# Hunting for a particular formation energy among crystals that contain zinc

We look for a crystal with a formation energy of -1.71 eV/atom, within 0.07 eV/atom, among 10 crystals that contain zinc, calculating one candidate after another with PBE in SIESTA.

The volume per atom of every candidate is known from earlier calculations and is listed here.

```
candidate    structure  volume per atom (Å³)
ZnSnAsP            R3m                 25.33
Zn3Au            Fm-3m                 15.09
ZnFeCoSi         F-43m                 12.16
Mn2ZnO4       I4_1/amd                 11.17
MgTi2ZnO6           Cm                 11.98
MgZnSn2O6           Cm                 12.77
Mg7ZnTeSeS6         Cm                 24.90
ZnAg2PbS4        I-42m                 24.95
ZnSiSb2            R3m                 29.35
MgZn3SeS3           Pm                 22.20
```

The choice is guided by what earlier results show for crystals that contain zinc: those with a larger volume per atom mostly also have a higher formation energy. The search opens with Mg7ZnTeSeS6, and the result is -1.25 eV/atom. Too high, so we turn to a smaller volume per atom, choosing MgZn3SeS3 (22.20 Å³), which gives -0.93 eV/atom. MgZn3SeS3 goes the wrong way, which shows that the volume per atom alone does not decide the outcome. The search continues. To bring the value down, the next choice has a smaller volume per atom: Zn3Au, at 15.09 Å³, giving -0.12 eV/atom. The result for Zn3Au is further from the target than before, against the rule of thumb, which means the volume per atom does not tell the whole story. The search goes on regardless. Since the value is above the target, a crystal with a smaller volume per atom comes next. Mn2ZnO4, whose volume per atom is 11.17 Å³, yields -1.71 eV/atom. This crystal is the one the search set out to find.